Picking one of the crystals that contain nitrogen by its density

We search 10 crystals that contain nitrogen for one with a density of 7.3 g/cm³, give or take 0.3 g/cm³, running PBE in Quantum ESPRESSO for one candidate at a time. The table below gives the mean atomic mass, known in advance, for each candidate.

```
candidate   structure  mean atomic mass (u)
Mg2SiSnN4         I-4                 31.43
Ga2InN3          P3m1                 49.38
Ta6CN2          P-31m                125.08
VWN2            P-6m2                 65.70
GeSn2N4            Pm                 52.30
Ga8AsN7         F-43m                 45.67
Hf2CN           P-3m1                 95.75
NbCrN2          P-6m2                 43.23
Ge2SiN4         I-42d                 32.77
Nb8Al2C3N3      P-3m1                 54.70
```

Earlier results for crystals that contain nitrogen show that those with a higher mean atomic mass mostly have a higher density. This guides the choice of candidates. First candidate: Ga2InN3. Its density comes out at 6.2 g/cm³. Too low. We pick Nb8Al2C3N3 with a higher mean atomic mass of 54.70 u and obtain 7.1 g/cm³. That settles it. This crystal is the one sought, found after two runs.